Target density for GeSiC2 (R3m): a search over pressure

Using PBE+D3(BJ) in VASP, I look for the pressure at which GeSiC2 (R3m) reaches a density of 4.442 g/cm³, within 0.010 g/cm³. I can run calculations only at the following settings: 0, 1.5, 3 and 4.5 GPa.

Starting at 0 GPa, I get 3.399 g/cm³.

My current result is too low, and pressure raises the density. I therefore chose 3 GPa and obtained 4.471 g/cm³.

With the target between the values at 0 GPa and 3 GPa, I choose 1.5 GPa next. The result is 4.417 g/cm³.

I found no setting that works. The target of 4.442 g/cm³ lies between the results for 1.5 GPa and 3 GPa, which are neighbours in the list, yet both miss the tolerance. Closest: 1.5 GPa, with 4.417 g/cm³. Linear interpolation puts the target near 2.2 GPa.

Table of runs, in order of execution:

| pressure (GPa) | density (g/cm³) |
|---|---|
| 0 | 3.399 |
| 3 | 4.471 |
| 1.5 | 4.417 |